# Selecting from crystals that contain magnesium by density

Search over 12 crystals that contain magnesium for a density of 5.02 g/cm³, within 0.10 g/cm³. One MACE-MPA-0 calculation per candidate, run in MACE 0.3.16. Candidates with their known mean atomic mass:

```
candidate	mean atomic mass (u)
Mg2ZrTiO6 (I4/m)	28
LiMg2P2 (I4/mmm)	23
MgPb2TeSe2 (Immm)	121
MgZn6CdO8 (Imm2)	41
Mg2SiO4 (Pbam)	20
Mg2Cd4Se3S3 (P3m1)	69
Mg3Ru2 (P4_132)	55
MgZnCdO3 (Cm)	42
Mg3Sn3Se2S4 (P2/c)	60
MgIn2SnO6 (P-6m2)	47
MgZnHgO3 (P3m1)	56
Mg3ScAlO6 (R3m)	22
```

In earlier results for crystals that contain magnesium, mean atomic mass and density mostly rise together: a higher mean atomic mass goes with a higher density. The next candidate is chosen on that basis.

Run 1, MgZnHgO3: 6.66 g/cm³.

To bring the value down, Mg3ScAlO6 is chosen for its lower mean atomic mass (22 u). Result: 3.04 g/cm³.

A straight line through the last two results puts the target at a mean atomic mass of about 41 u. Nearest remaining: MgZn6CdO8 (41 u), which gives 5.04 g/cm³.

The result is close enough to 5.02 g/cm³, and the search ends with this crystal.